The aim is to find, among 12 crystals that contain lanthanum, one whose maximum zone-centre phonon frequency without LO shift comes to 648.1 cm⁻¹, within 30.0 cm⁻¹. I ran SevenNet-l3i5 in SevenNet for one candidate at a time. For reference, this table shows the mean nearest-neighbour distance of each candidate from earlier calculations.

| candidate | structure | mean nearest-neighbour distance (Å) |
|---|---|---|
| La2MnFeSi2 | P-4m2 | 2.587 |
| La2LuAlO6 | Cm | 2.080 |
| La2MgGeO6 | P4/mmm | 2.057 |
| La2TiFeO6 | P4/mmm | 2.111 |
| La2YAlO6 | R-3 | 2.068 |
| LaIn3B4O12 | R32 | 1.553 |
| LaAl2InO6 | R32 | 1.991 |
| LaTaGe2O8 | I-4m2 | 1.858 |
| LaNbSi2O8 | I-4m2 | 1.753 |
| La2SnPbO6 | P4/mmm | 2.277 |
| LaScGa2O6 | I-42m | 2.043 |
| LaN | rock salt | 2.654 |

I chose candidates using a trend from earlier results for crystals that contain lanthanum. Within this group, a larger mean nearest-neighbour distance is mostly accompanied by a lower maximum zone-centre phonon frequency without LO shift. I started with LaNbSi2O8, whose maximum zone-centre phonon frequency without LO shift came out as 1003.8 cm⁻¹. The result was above the target, so the next run was La2TiFeO6, with its larger mean nearest-neighbour distance of 2.111 Å. It gave 694.9 cm⁻¹. Too high. I picked La2SnPbO6 next, with a larger mean nearest-neighbour distance of 2.277 Å, and obtained 646.3 cm⁻¹. That matches the target of 648.1 cm⁻¹ within the tolerance, which makes this crystal the one sought. The search took three runs.